Using PBE in CP2K, I search for the pressure that gives SiGe (Cm) a lattice parameter c of 5.594 Å, with a tolerance of 0.002 Å. The workflow only runs at a fixed set of settings, so I can choose among 0, 0.5, 1 and 1.5 GPa and no other values.

I start at 0 GPa, which gives 5.606 Å. At this point the result was too high. It is known that pressure usually shortens the lattice parameters, so the next run used 0.5 GPa and gave 5.594 Å. The search is complete after two runs, as the result falls within the tolerance.